Screening crystals of space group P1 for a given band gap

The search looks among 9 crystals of space group P1 for one with a band gap of 2.6 eV, within 0.1 eV. Each candidate is calculated in turn with PBEsol in VASP. The table lists the candidates with their volume per atom. The values come from earlier calculations.

| candidate | volume per atom (Å³) |
|---|---|
| HfTi2Si3O12 | 16.3 |
| AlGa2In3As6 | 25.3 |
| BaSr3Sn4O8 | 17.6 |
| ZrHf2Si3N8 | 11.5 |
| ZnHg4Te5 | 33.2 |
| Si2As3PO14 | 10.4 |
| AlGaIn2Se6 | 26.9 |
| Si3Ge2Sn2PbC4 | 16.7 |
| ZrHfV2S8 | 17.4 |

For crystals of space group P1, earlier results link a larger volume per atom with a smaller band gap in most cases. The choice of the next candidate followed this rule. The first candidate is Si3Ge2Sn2PbC4. Its band gap is 0.0 eV. This falls short of the target. Si2As3PO14 is chosen next, since its volume per atom of 10.4 Å³ is smaller. The result is 2.7 eV. The crystal meets the condition. The search took two runs.